Here the question is at what strain along [001] under uniaxial stress the volume per atom of NiWPb2O6 (Fm-3m) comes to 12.639 Å³ within 0.008 Å³, and it is answered by r2SCAN calculations run in VASP 6.6.1. At -2, -1, 0, +1 and +2 %, and at no other setting, runs could be performed.

Starting at 0 %, the calculation yields 12.546 Å³.

So far the result is too low, and stretching a crystal usually gives it more volume. The search therefore moves to +2 %, where the value is 12.634 Å³. That is close enough to 12.639 Å³, and the search concludes after two runs.